This record addresses the following question: which of 10 crystals that contain silver has a minimum optical phonon frequency of 58 cm⁻¹, within 1 cm⁻¹? The minimum optical phonon frequency is calculated for one candidate at a time with PET-OMat-S in UPET. For reference, the bulk moduli of the candidates, taken from earlier calculations, are as follows.

| candidate | structure | bulk modulus (GPa) |
|---|---|---|
| Ni4CuAgSb2 | Pm | 120.80 |
| CuAgAs2Te2 | Pmn2_1 | 46.90 |
| Al2CuAg | P4/mmm | 92.33 |
| InAgSn | P3m1 | 44.40 |
| InAg6Sn | Pmm2 | 70.13 |
| CoAg | WC type | 124.84 |
| Ga2Cu3Ag | P3m1 | 97.51 |
| Sr2AgAuAs2 | P-6m2 | 52.28 |
| Cu3Ag7Pd2Sn4 | Pm | 85.29 |
| Sc2TiNbAg4 | Pmm2 | 93.66 |

Among crystals that contain silver, a higher bulk modulus has mostly gone with a higher minimum optical phonon frequency in earlier results, and the search uses this as a guide.

The search starts with Sc2TiNbAg4, which gives 52 cm⁻¹. Too low, so the search moves to a higher bulk modulus. Ga2Cu3Ag, with 97.51 GPa, gives 21 cm⁻¹. The result for Ga2Cu3Ag moved away from the target, contrary to the rule of thumb. The bulk modulus therefore does not determine the outcome alone. Since the result is below target, CoAg is chosen for its higher bulk modulus of 124.84 GPa. It gives 84 cm⁻¹. The straight line through the two most recent results reaches the target at a bulk modulus of about 113.56 GPa. Ni4CuAgSb2, whose bulk modulus of 120.80 GPa is nearest, yields 58 cm⁻¹. With this result the target of 58 cm⁻¹ is met within the tolerance, and this crystal is therefore the answer.